Tuning the maximum zone-centre vibration frequency of KBr (rock salt) by share of K replaced by Rb

At which share of K replaced by Rb does KBr (rock salt) have a maximum zone-centre vibration frequency of 106.02 cm⁻¹, to within 2.00 cm⁻¹? We address this with PBEsol calculations in VASP. Calculations could be carried out at 0, 25, 50, 75 and 100 % and at no other settings.

At 0 %, the calculation yields 122.70 cm⁻¹.

Since the first setting lies at one end of the range, a result that is too high leaves only one side open. The search moves to 25 %. This run gives 112.84 cm⁻¹.

By a linear estimate, the target lies at roughly 42 %. The run is made at 50 %, the nearest available setting. It returns 104.69 cm⁻¹.

This is close enough to the target value of 106.02 cm⁻¹. The search therefore ends.